We sought which of 14 crystals that contain niobium has a Young's modulus of 202.09 GPa, within 10.00 GPa, calculating the Young's modulus one candidate at a time with PET-OMat-S in UPET. The following table collects the formation energies of the candidates, which are known from earlier calculations.

```
candidate     structure  formation energy (eV/atom)
LuNbC2             R-3m                      −0.554
TaNbN            P4/nmm                      −0.717
Ta3NbPt2         Pmc2_1                      −0.335
TaNbRu2          P4/mmm                      −0.264
HfNbSiC          P4/mmm                      −0.098
Nb3AlRu2         P4/mmm                      −0.191
Nb2Cu3Ag           R-3m                       0.239
HfTaNb2N4          P2/m                      −1.164
NbMnB2             Amm2                      −0.544
Nb3W             P4/mmm                       0.001
TiNbAl3RhRu4       Amm2                      −0.686
HfNbSiGe           Pmmm                      −0.336
NbCo4Ni3Si4          Pm                      −0.416
TiTaNbC3           P3m1                      −0.714
```

The choice among the candidates is guided by earlier results for crystals that contain niobium, in which a higher formation energy mostly came with a lower Young's modulus.

For the first candidate, HfTaNb2N4, the calculation gives 235.64 GPa.

With the result above the target, we turned to TaNbN, whose formation energy of −0.717 eV/atom is higher, and found 220.54 GPa.

A linear estimate from the last two results places the target near a formation energy of −0.171 eV/atom. The closest remaining candidate is Nb3AlRu2, with −0.191 eV/atom. It gives 176.01 GPa.

On a linear estimate from the two most recent results, the target corresponds to a formation energy near −0.499 eV/atom. The closest remaining candidate is NbMnB2, at −0.544 eV/atom. Its result is 401.95 GPa.

On a linear estimate, the target should be met at a formation energy near −0.232 eV/atom. TaNbRu2, with a formation energy of −0.264 eV/atom, is the nearest of the remaining crystals and gives 202.42 GPa.

This matches the target of 202.09 GPa within the tolerance, so this crystal is the one in question.